This workflow looks for the strain along [0001] under uniaxial stress that brings the volume per atom of Zr2Te3 (R-3) to 27.11 Å³, with a tolerance of 0.01 Å³. The calculations use PBEsol in GPAW. No run can be made at settings other than 0, +0.5, +1 and +1.5 %.

The first run, at 0 %, gives 27.07 Å³. The next setting follows from the fact that stretching a crystal usually gives it more volume. Since the value so far is too low, the run is made at +0.5 %, and the result is 27.11 Å³. With this result inside the tolerance, the workflow stops, having used two runs in total.